# Finding a crystal with a set defect formation energy among point defects in crystals that contain niobium

The question is which of 10 point defects in crystals that contain niobium has a defect formation energy of 4.091 eV, within 0.400 eV. The defect formation energy is calculated with r2SCAN+rVV10 in the unnamed plane-wave code, one candidate at a time.

For each candidate, the outward shift of the neighbours was calculated earlier. The table below collects these values.

```
candidate,crystal structure,defect,mean outward shift of neighbours (Å)
TiTaNb2C4,P2/m,"Nb-on-Ti antisite, cell of 32 atoms",0.025
TaNbCo6,P-6m2,"Co vacancy (site 2 of 2), cell of 23 atoms",-0.013
NbCuPd6,P4/mmm,"Cu-on-Pd antisite (next to 4 Cu and 8 Pd), cell of 32 atoms",-0.021
Hf2TaNbC4,C2/m,"Hf vacancy (site 3 of 3), cell of 31 atoms",0.061
Ba3Nb2ZnO9,P-3m1,"Nb vacancy, cell of 29 atoms",0.225
Hf5NbC6,P-3m1,"Hf vacancy (site 3 of 3), cell of 47 atoms",0.079
Ta5NbN6,Pm,"Nb-on-Ta antisite (site 3 of 5), cell of 24 atoms",0.013
ZrTiNbN3,Imm2,"Zr-on-Nb antisite, cell of 30 atoms",-0.003
NbMoN2,P-6m2,"Mo vacancy, cell of 35 atoms",0.072
TiNbCN,P-6m2,"Nb vacancy (next to 5 C), cell of 35 atoms",0.033
```

For point defects in crystals that contain niobium, earlier results link the outward shift of the neighbours to the defect formation energy. A larger outward shift of the neighbours mostly means a higher defect formation energy. Candidates are chosen accordingly.

The first candidate is the Nb-on-Ta antisite in Ta5NbN6. Its defect formation energy comes out as 0.007 eV. The result falls short. The search moves to a larger outward shift of the neighbours. The candidate is the Hf vacancy in Hf2TaNbC4, at 0.061 Å. The result is 6.728 eV. The last two results define a straight line. It reaches the target near an outward shift of the neighbours of 0.042 Å. The Nb vacancy in TiNbCN is the nearest candidate left, at 0.033 Å. It gives 4.697 eV. A linear estimate from the last two results gives an outward shift of the neighbours of about 0.025 Å. The closest remaining candidate is the Nb-on-Ti antisite in TiTaNb2C4, with 0.025 Å. Its result is 0.904 eV. After four runs, the search is closed without a result. By the guiding rule and the values obtained, the wanted crystal should have an outward shift of the neighbours between 0.025 Å and 0.033 Å. No remaining candidate has an outward shift of the neighbours in that range. The nearest value came from the Nb vacancy in TiNbCN, at 4.697 eV.